Our target is a volume per atom of 27.522 Å³ for CdPbTeSe (R3m), with a tolerance of 0.010 Å³. The setting we vary is the strain along [0001] under uniaxial stress, and each run uses PBEsol in the unnamed plane-wave code. Only the settings -1.6, -0.8, 0, +0.8 and +1.6 % can be used for runs.

Our first setting is 0 %. The result is 27.579 Å³.

The next run uses -1.6 %. It was chosen because the value so far is too high and because stretching a crystal usually gives it more volume. The result is 27.451 Å³.

From a straight line through the last two points, the target should lie near -0.71 %. The nearest setting we can use is -0.8 %, and it gives 27.515 Å³.

The result is within the tolerance, which ends the search.